Calculations with SCAN in VASP are run on 15 crystals that contain barium, one after the other, until one has an effective electron mass of 0.29 mₑ within 0.03 mₑ. Relaxation of the structures was done earlier with PBEsol, not with the method used here. The table below lists the band gap of each candidate from earlier calculations.

```
candidate	band gap (eV)
Ba3ZrTi2O9 (Pmm2)	2.6
Ba3HfTi2O9 (P-3m1)	2.6
BaSn3Pb2O9 (P4/mmm)	1.9
BaBr2 (Pnma)	4.7
Ba2TiPbO6 (P4/mmm)	0.9
BaGe3SnO9 (P-6c2)	3.5
BaSrZrTiO6 (Pmmm)	2.7
Ba2GePbF12 (C2/m)	3.9
BaSrZr2O6 (Amm2)	3.8
Ba2TaAlO6 (Fm-3m)	4.0
Ba2SrTi3O9 (Pm)	2.4
BaCl2 (Pnma)	5.6
BaSrTiPbO6 (Cm)	2.0
Ba3HfTi2O9 (P4/mmm)	2.1
Ba2SrSn3O9 (P4/mmm)	1.6
```

In earlier results for crystals that contain barium, band gap and effective electron mass mostly rise together. We pick candidates with this in mind.

The search begins with Ba3HfTi2O9 (P-3m1). The calculated effective electron mass is 0.66 mₑ. The result exceeds the target. We move to Ba2TiPbO6, with a smaller band gap of 0.9 eV, and get 0.29 mₑ. This crystal is the one that was looked for.